This protocol describes a search through 9 crystals that contain indium for a maximum zone-centre phonon frequency without LO shift of 324 cm⁻¹, within 20 cm⁻¹. The candidates are calculated one by one with MACE at the MACE-MPA-0 level. We begin from values obtained in earlier calculations. The bulk modulus of each candidate is shown below.

| candidate | structure | bulk modulus (GPa) |
|---|---|---|
| Lu2In3N5 | Immm | 170.1 |
| ScAl2InO6 | P2_1/c | 126.8 |
| Al3In2Sb4As | Imm2 | 49.0 |
| AlInB2N4 | P-4m2 | 221.9 |
| AlGa3InSbAs4 | Cm | 55.6 |
| InB2As2P | P3m1 | 81.2 |
| In4SbAs2P | Pmm2 | 51.3 |
| AlIn2As3 | Pm | 58.8 |
| GaIn2Sb2As | P3m1 | 46.1 |

Previous results for crystals that contain indium suggest a rule we can use here: a higher bulk modulus mostly comes with a higher maximum zone-centre phonon frequency without LO shift. We pick candidates accordingly. The first calculation, for InB2As2P, gives 580 cm⁻¹. The value exceeds the target. A candidate with a lower bulk modulus is GaIn2Sb2As (46.1 GPa), and its result is 200 cm⁻¹. The last two results, on a straight line, point to a bulk modulus of roughly 57.6 GPa. Among those left, AlIn2As3 is closest (58.8 GPa). Result: 326 cm⁻¹. Hence this crystal is the one we set out to find, and the search ends.